Among 12 point defects in crystals that contain oxygen, I look for one with a change in volume per atom of 6.07 %, within 0.30 %, calculating one candidate at a time with r2SCAN in the unnamed code.

Earlier calculations give the distance to the site's neighbours for each candidate, listed below.

```
candidate   crystal structure                      defect  mean distance to neighbours (Å)
CaNi4O8                  R-3m   F-doped, cell of 26 atoms                           2.0783
Ba3ZrHf2O9             P4/mmm  Nb-doped, cell of 30 atoms                           2.0545
Ta2O5                    Cmmm                       20% H                           1.8613
MgCr2O4              I4_1/amd  Cl-doped, cell of 28 atoms                           2.3672
GaInO3               P6_3/mmc                      25% Pb                           2.3140
Pt2PbO4                   P-1                     12.5% N                           1.9294
CaO                 rock salt                    6.25% Ge                           2.6629
Gd2BiO2                I4/mmm                       25% F                           2.3839
ZrTi2Pb3O9               Cmm2  Al-doped, cell of 30 atoms                           1.7961
BaTiO3                   Amm2                    12.5% Zr                           2.0989
La2Ti2O7               Cmc2_1   V-doped, cell of 44 atoms                           1.9093
MgO2                     Pa-3  Bi-doped, cell of 48 atoms                           2.3445
```

I let earlier results for point defects in crystals that contain oxygen guide the choice. In those, the change in volume per atom is mostly larger where the distance to the site's neighbours is larger. Cl-doped MgCr2O4 goes first, at 4.11 %. Since the result lies below the target, I pick Gd2BiO2 with 25% F, whose distance to the site's neighbours is larger at 2.3839 Å. It gives -2.61 %. With Gd2BiO2 with 25% F, the result gets worse instead of better, so the distance to the site's neighbours does not settle everything. Since the result lies below the target, I pick CaO with 6.25% Ge, whose distance to the site's neighbours is larger at 2.6629 Å. It gives 6.24 %. This meets the target 6.07 % within the tolerance, and the search ends with this crystal.